The share of Bi replaced by Sb is varied for Li3Bi (I4/mmm). The aim is a lattice parameter c of 6.5829 Å, with a tolerance of 0.0080 Å. The unnamed code computes each run with r2SCAN. Only the following settings can be computed: 0, 33.3, 66.7 and 100 %.

The search begins at 100 %. This gives 6.5348 Å. An extreme setting was tried first. The value there is too low. Only one direction is left open. Setting 33.3 % is run next. It yields 6.6350 Å. A linear estimate puts the target at about 68 %. The closest setting we can use is 66.7 %. This yields 6.5851 Å. The run at 66.7 % gives 6.5851 Å, which meets the target. In total, three runs were made.